Locating the uniaxial strain along z that gives LiCl (rock salt) a chosen pressure

The aim is to find the uniaxial strain along z at which the pressure of LiCl (rock salt) reaches 0.87 GPa, to within 0.08 GPa. Calculations with PBE in the unnamed plane-wave code are used for this. Calculations are restricted to -2.5, -2, -1.5, -1, -0.5, +0.5, +1, +1.5, +2, +2.5 and +3 %, with no values in between.

A first run at -0.5 % yields 0.16 GPa. Because stretching a crystal lowers the pressure in it, a value that is too low points towards -1.5 %. That setting yields 0.51 GPa.

A straight line through the last two runs reaches the target at about -2.53 %. The nearest available setting is -2.5 %, which gives 0.90 GPa. That is close enough to 0.87 GPa, and the search finishes here.